**Tuning the mean nearest-neighbour distance of TiB2 (P6/mmm) through the pressure**

The aim of this part of the work was to locate the pressure for which the mean nearest-neighbour distance of TiB2 (P6/mmm) equals 1.9506 Å within a tolerance of 0.0005 Å. The calculations were carried out with PET-OMat-S in UPET. Since runs are possible only at 0, 1.5, 3 and 4.5 GPa, the answer is restricted to these values.

We began at 0 GPa, where the calculation yields 1.9615 Å. It is known that pressure usually brings the atoms closer together. As the current result was too high, this pointed to 3 GPa as the next setting, and the run there gave 1.9542 Å. A straight line through the last two results reaches the target at about 4.5 GPa. The nearest available setting is 4.5 GPa, which gives 1.9506 Å. This is close enough to the target of 1.9506 Å to fall within the tolerance, which ended the search.